Using PBEsol in VASP, we look for a crystal with an electronic permittivity of 3.2, within 0.2, among 12 crystals that contain selenium. The candidates are calculated one by one. The table below lists the band gap for each candidate, taken from earlier calculations.

| candidate | band gap (eV) |
|---|---|
| Sc2AgAsSe2 (I-4m2) | 0.9 |
| SrCa3Se4 (Pm-3m) | 1.9 |
| MgScSe2I (I-4m2) | 1.7 |
| CsRbMgSe2 (P-4m2) | 1.3 |
| Mg6TeSe5 (P31m) | 2.4 |
| Ca5Se4S (Immm) | 1.9 |
| NaAsSe2 (R3m) | 0.5 |
| Cs2CdSeSO6 (R3m) | 3.3 |
| Al2Au2SeS3 (C2) | 1.6 |
| Mg4TeSe2S (I-42m) | 2.4 |
| MgSe (rock salt) | 1.8 |
| K8Se3S (Pm-3m) | 2.1 |

Among crystals that contain selenium, earlier results show the electronic permittivity mostly falling as the band gap rises: a larger band gap usually means a lower electronic permittivity. This guides the search.

We start with MgScSe2I. Its electronic permittivity is 5.9. That is too high, so the next candidate should have a larger band gap: Mg6TeSe5, with 2.4 eV. It gives 4.9. The result is above the target. We therefore pick a crystal with a larger band gap, Cs2CdSeSO6 (3.3 eV), and get 3.3. The result is within the tolerance, and this crystal is the one the search was after.